## Al4Bi2O9 (Pbam): band gap against biaxial strain in the (001) plane

Goal: the biaxial strain in the (001) plane where Al4Bi2O9 (Pbam)'s band gap comes to 3.391 eV, within 0.009 eV. Calculations are done with LAK in VASP 6.6.1. Relaxation of the structures was done earlier, with PBEsol. Runs are possible only at -2, -1, 0, +1 and +2 %.

At 0 %, the first run gives 3.308 eV. Too low, and one run gives no direction. A second run follows at +2 %. It gives 3.390 eV. The result is close enough to 3.391 eV. The search ends after two runs.